A worked example: the volume per atom of TaSiC2 (P3m1) as a function of the biaxial strain in the (0001) plane

Here we want to know what biaxial strain in the (0001) plane brings the volume per atom of TaSiC2 (P3m1) to 12.306 Å³, within a tolerance of 0.020 Å³. Each step is a calculation with PBEsol using GPAW 26.7.0. Before you choose, check which settings are available. The calculations exist only for 0, +1, +2 and +3 %.

As a first run, we take 0 %. This gives 12.169 Å³. So far the value is too low. Since stretching a crystal usually gives it more volume, the next setting should lie on the side this points to, so we try +1 %. It gives 12.316 Å³. Since this lies within the tolerance, no further runs are needed.